Here the biaxial strain in the (001) plane is varied until the calculated minimum direct gap of HfSn3O8 (C2/m) lies within 0.01 eV of 1.72 eV. All runs use PBEsol in GPAW 26.7.0. Calculations are limited to a fixed set of settings, namely 0, +0.8, +1.6 and +2.4 %.

At 0 %, the starting point, the result is 1.92 eV. With the starting setting at the edge of what is available and its result above the target, the search can only proceed in one direction. It moves to +1.6 %, where the calculation returns 1.79 eV. The linear estimate from the last two runs is about +2.46 %. Taking the nearest available setting, +2.4 %, the calculation gives 1.72 eV. With this, the target of 1.72 eV is met within the tolerance, and no further runs are needed.